Among 10 crystals of two elements, a crystal with a maximum zone-centre phonon frequency without LO shift of 255.33 cm⁻¹, to within 7.00 cm⁻¹, was sought. Candidates were calculated one after another with PET-OMAD-S, using UPET 0.3.1.

The following table records the mean nearest-neighbour distance of the candidates, taken from calculations made earlier.

```
candidate,structure,mean nearest-neighbour distance (Å)
SiSb2,Pa-3,2.749
Sc2Ge,P6_3/mmc,2.791
GaCo,CsCl type,2.460
Li2Au5,C2/m,2.720
Au5Sb,R32,2.895
VW,Fd-3m,2.654
InBi,Pmmn,3.103
Ga3Rh,Cu3Au type,2.743
IrPb,CsCl type,2.903
NaBr,rock salt,2.967
```

For crystals of two elements, previous results indicated that the mean nearest-neighbour distance and the maximum zone-centre phonon frequency without LO shift mostly moved in opposite directions, those with a larger mean nearest-neighbour distance having a lower maximum zone-centre phonon frequency without LO shift. This informed the selection.

The search began with NaBr, which gave a maximum zone-centre phonon frequency without LO shift of 135.35 cm⁻¹. As the value fell short of the target, the next candidate was Li2Au5, whose mean nearest-neighbour distance was smaller at 2.720 Å. The result was 388.24 cm⁻¹. A straight line through the last two results put the target at a mean nearest-neighbour distance of about 2.850 Å. Of the candidates left, Au5Sb came nearest, at 2.895 Å, and it gave 129.17 cm⁻¹. By a linear estimate from the two latest results, the target corresponds to a mean nearest-neighbour distance of about 2.810 Å. The closest remaining candidate, Sc2Ge at 2.791 Å, yielded 259.34 cm⁻¹. This result identified the crystal that had been sought, after four runs.